**Identification of a crystal with the required maximum zone-centre phonon frequency without LO shift among crystals with the zinc-blende structure**

Sought is the crystal among 8 crystals with the zinc-blende structure with a maximum zone-centre phonon frequency without LO shift of 834.2 cm⁻¹, within 8.0 cm⁻¹. The maximum zone-centre phonon frequency without LO shift is calculated one candidate at a time with SCAN in GPAW. For each candidate, the volume per atom from previous calculations is shown in the table below.

```
candidate  volume per atom (Å³)
CdO                        16.2
TaGe                       24.1
GaSb                       28.4
SiGe                       21.3
InSb                       34.4
InAs                       28.1
AlSb                       29.1
BP                         11.6
```

In choosing among the candidates, use is made of the observation that, for crystals with the zinc-blende structure, a larger volume per atom mostly goes with a lower maximum zone-centre phonon frequency without LO shift.

1. The search starts with AlSb, for which 320.5 cm⁻¹ is obtained.
2. Since the value is too low, BP is calculated next for its smaller volume per atom of 11.6 Å³. The result is 834.6 cm⁻¹.

The crystal sought is thus identified after two runs.